A crystal with a chosen lattice parameter a among crystals of space group I-4m2 that contain platinum

The task is to find which of 10 crystals of space group I-4m2 that contain platinum has a lattice parameter a of 3.69 Å, to within 0.01 Å. We work through the candidates one by one. The calculations use PBEsol in Quantum ESPRESSO 7.5.

The table below gives the known mean atomic mass of every candidate.

```json
[
  {"candidate": "CoNiPt2", "mean atomic mass (u)": 126.9},
  {"candidate": "ZrPtRuSi2", "mean atomic mass (u)": 88.7},
  {"candidate": "PtSi", "mean atomic mass (u)": 111.6},
  {"candidate": "HfPtRuSi2", "mean atomic mass (u)": 106.2},
  {"candidate": "AlCuPt2", "mean atomic mass (u)": 120.2},
  {"candidate": "Co2PtIr", "mean atomic mass (u)": 126.3},
  {"candidate": "PdPtGe", "mean atomic mass (u)": 124.7},
  {"candidate": "NbAl2Pt", "mean atomic mass (u)": 85.5},
  {"candidate": "Ni3Pt3Si2Ge", "mean atomic mass (u)": 98.9},
  {"candidate": "FeCoPt2", "mean atomic mass (u)": 126.2}
]
```

The choice was guided by earlier results for crystals of space group I-4m2 that contain platinum. In that group, those with a higher mean atomic mass mostly have a smaller lattice parameter a.

The search begins with FeCoPt2. Its lattice parameter a is 3.74 Å. The value is too high, so the next crystal needs a higher mean atomic mass. We try CoNiPt2 (126.9 u) and get 3.69 Å. This result is within the tolerance, so the search is over. This is the crystal we wanted.